Dependence of the volume per atom of Sc2GeSnSb2S8 (C222) on biaxial strain in the (001) plane

To locate the biaxial strain in the (001) plane that brings the volume per atom of Sc2GeSnSb2S8 (C222) to 23.2 Å³ (tolerance 0.1 Å³), we carried out a series of PBEsol calculations with VASP. Calculations are available only at the following settings: 0, +1.5, +3 and +4.5 %.

At 0 %, the calculation gives 22.1 Å³. It is known that stretching a crystal usually gives it more volume. As the value so far was too low, the search moved to +3 %, where the result was 22.9 Å³. A straight line through the last two runs reaches the target at about +4.1 %. The nearest available setting, +4.5 %, gives 23.2 Å³. With the target of 23.2 Å³ reproduced within the tolerance, the search is complete.